A crystal among crystals that contain boron with the target density of states near the Fermi level

I went looking among 12 crystals that contain boron for one with a density of states near the Fermi level of 0.414 states/eV per atom (tolerance 0.020 states/eV per atom), running VASP 6.6.1 with r2SCAN on one candidate after another. Before these calculations I had relaxed the crystal structures with PBE.

For guidance I used the known mean atomic mass of each candidate, given in this table.

<table>
<tr><th>candidate</th><th>structure</th><th>mean atomic mass (u)</th></tr>
<tr><td>VMoB2</td><td>I4_1md</td><td>42.13</td></tr>
<tr><td>Zr2CrB2</td><td>P4/mbm</td><td>51.21</td></tr>
<tr><td>MnCoB2</td><td>I-4m2</td><td>33.87</td></tr>
<tr><td>InBBi2</td><td>R3m</td><td>135.90</td></tr>
<tr><td>OsB2</td><td>Pmmn</td><td>70.62</td></tr>
<tr><td>LaNiBN</td><td>P4/nmm</td><td>55.60</td></tr>
<tr><td>Mo3B2</td><td>P4/mbm</td><td>61.89</td></tr>
<tr><td>VB2</td><td>P6/mmm</td><td>24.19</td></tr>
<tr><td>MgB2</td><td>P6/mmm</td><td>15.31</td></tr>
<tr><td>LaB5P</td><td>P4mm</td><td>31.99</td></tr>
<tr><td>Pt5B</td><td>I4/mmm</td><td>164.37</td></tr>
<tr><td>MnB</td><td>Pnma</td><td>32.87</td></tr>
</table>

From what we already know about crystals that contain boron, a higher density of states near the Fermi level usually comes with a higher mean atomic mass. That guided the next pick.

The first crystal I calculated was Zr2CrB2, which gave 0.629 states/eV per atom. Too high. Next I took MgB2, whose mean atomic mass is lower (15.31 u), and got 0.219 states/eV per atom. Following a straight line through the last two results, the target lies at a mean atomic mass of about 32.38 u. The nearest crystal left is LaB5P (31.99 u), and its result was 0.266 states/eV per atom. As the last result was too low, the search moved to a higher mean atomic mass and took VMoB2 (42.13 u), giving 0.411 states/eV per atom. So this is the crystal I was looking for, and I stopped after four runs.